## A target shear modulus among crystals that contain carbon

Among 12 crystals that contain carbon, a crystal with a shear modulus of 113.37 GPa within 6.00 GPa is sought. The shear modulus is calculated for one candidate at a time, with PET-OMAD-S in UPET 0.3.1.

Listed below is the formation energy of every candidate, as known from earlier calculations.

```
candidate    structure  formation energy (eV/atom)
MgPbC2N4          C2/m                     −0.2677
YB2C2           P4/mbm                     −0.5019
LaC2            I4/mmm                      0.0519
HfTa2SiC4         P3m1                     −0.0343
Sb4C3             R-3m                      1.1702
TaNb4CN4         P-6m2                     −1.1562
Zr2Nb4C3          C2/m                     −0.5734
Mo3PC2             R32                     −0.1931
SrAl2C2          P-3m1                     −0.1232
Hf3Si5Ge4C4         Pm                     −0.0479
Hf2NbCN2          I4mm                     −1.4399
SnPb2C            P3m1                      0.8002
```

Earlier results for crystals that contain carbon show that those with a higher formation energy mostly have a lower shear modulus. For crystals that contain carbon, this is used to guide the choice.

For Mo3PC2, the first candidate, a shear modulus of 165.90 GPa is obtained.

With the result too high, SnPb2C is calculated next, as its formation energy of 0.8002 eV/atom is higher. The value obtained is 8.22 GPa.

The last two results, joined by a straight line, point to a formation energy of about 0.1378 eV/atom. The candidate LaC2, with 0.0519 eV/atom, lies closest and gives 41.55 GPa.

A lower formation energy is sought because the last value is too low. The candidate SrAl2C2 (−0.1232 eV/atom) is taken and gives 96.15 GPa.

From the results so far and the rule guiding the search, a formation energy between −0.1931 eV/atom and −0.1232 eV/atom is indicated for the wanted crystal. No untried candidate falls in this range, and the search is ended after four runs. The closest result was obtained for SrAl2C2, with 96.15 GPa.